Our task is to find, among 17 crystals of space group Pnma, a crystal whose minimum direct gap equals 3.99 eV within 0.20 eV. Calculations with r2SCAN in GPAW 26.7.0 are carried out for one candidate at a time. Earlier calculations provide the formation energy for every candidate. These values are collected below.

| candidate | formation energy (eV/atom) |
|---|---|
| KBaI3 | -2.04 |
| BiSI | -0.58 |
| HfO2 | -3.69 |
| PbCl2 | -1.39 |
| MgTiO3 | -3.14 |
| BaCl2 | -2.93 |
| CuAgS | -0.18 |
| CaInBr3 | -1.81 |
| SrHfO3 | -3.65 |
| CdSnO3 | -1.64 |
| CsPbBr3 | -1.62 |
| BaH2 | -0.63 |
| Ca2Ge | -0.71 |
| TlPbBr3 | -1.16 |
| TaTlS3 | -0.99 |
| CaCo2O4 | -1.88 |
| ZnGeO3 | -1.67 |

Earlier results for crystals of space group Pnma show that those with a higher formation energy mostly have a smaller minimum direct gap. This guides the choice of the next candidate.

1. The first candidate is CaCo2O4. Its minimum direct gap comes out as 1.21 eV.
2. Since the value is too low, the next candidate should have a lower formation energy. We choose HfO2 (-3.69 eV/atom), which gives 3.95 eV.

The value is within the tolerance of the target, and this crystal is the one sought.